Using VASP 6.6.1 with PBEsol, the search determines the biaxial strain in the (0001) plane at which the density of Pb2TeSe (R-3m) equals 8.44 g/cm³, within a tolerance of 0.01 g/cm³. Runs are possible only at the following settings: -1, 0, +1 and +2 %.

The initial run is made at 0 % and returns 8.36 g/cm³.

It is known that stretching a crystal usually lowers its density. With the value so far too low, the workflow continues on the side this indicates and calculates -1 %, which yields 8.44 g/cm³. With this, the target of 8.44 g/cm³ is met within the tolerance, and no further runs are needed.